Which of 15 crystals of four elements has a formation energy of -2.37 eV/atom, within 0.10 eV/atom? To find out, we calculate the formation energy with MACE-MPA-0 in MACE, one candidate at a time.

From previous calculations, the candidates have these values of mean nearest-neighbour distance:

\begin{tabular}{lrr}
\hline
candidate & structure & mean nearest-neighbour distance (Å) \\
\hline
Co2PdRuSi8 & P2/m & 2.3313 \\
HfTiPb2O6 & Amm2 & 2.0343 \\
Ba2LaCu3O6 & P4/mmm & 2.1274 \\
KScSn2O6 & P4/mmm & 2.1723 \\
Cs2LiInI6 & P4/mmm & 3.1562 \\
Hf4CS2N & P-31m & 2.3693 \\
Li4AlGa3O8 & C2 & 1.8627 \\
TaNb3As2P2 & Cm & 2.5466 \\
HfTaNb2C4 & P-6m2 & 2.1306 \\
Cs2Li2SiO4 & P-1 & 2.0269 \\
ZrTaVSi6 & P2 & 2.5383 \\
TiNbSiC & P4/mmm & 2.3447 \\
Ga2InAs2P & I-4m2 & 2.4849 \\
LaSc2AlO6 & R3 & 2.0283 \\
ScZnInC2 & P-4m2 & 2.2706 \\
\hline
\end{tabular}

Among crystals of four elements, a larger mean nearest-neighbour distance has mostly gone together with a higher formation energy in earlier results. That helps decide which candidate to try.

The first candidate is HfTaNb2C4, with a formation energy of -0.50 eV/atom.

That is too high, so the next pick has a smaller mean nearest-neighbour distance: Li4AlGa3O8, at 1.8627 Å. It gives -2.33 eV/atom.

That settles it: this crystal is the one we were after.